# Matching a target minimum direct gap among crystals of three elements

The minimum direct gap of 10 crystals of three elements is not yet known. One with 4.0 eV, within 0.1 eV, is wanted. They are calculated one at a time with optB88-vdW in SIESTA. The structures were relaxed with r2SCAN before these calculations.

The mean atomic mass of each candidate is already known:

```
candidate,structure,mean atomic mass (u)
Ba3In2O6,I4/mmm,67
NbGaO4,C2/m,38
GaAlP2,R3m,40
HfTi3O8,P-42m,38
TiWO5,Pm,45
Al4CO4,Cmc2_1,20
ZnCd5Se6,P3m1,92
AlIn2As3,I-4m2,80
MgHf2O5,Cmcm,58
HfSn3O8,P-42m,55
```

Among crystals of three elements, those with a higher mean atomic mass mostly have a smaller minimum direct gap. Earlier results show this. The search uses it.

The first calculation, for GaAlP2, gives 2.0 eV.

This is below the target. A candidate with a lower mean atomic mass is needed, and NbGaO4 (38 u) is chosen. It gives 3.8 eV.

The result lies below the target. Next is Al4CO4, with a lower mean atomic mass of 20 u. It gives 4.1 eV.

This is the crystal that was sought. The search ends.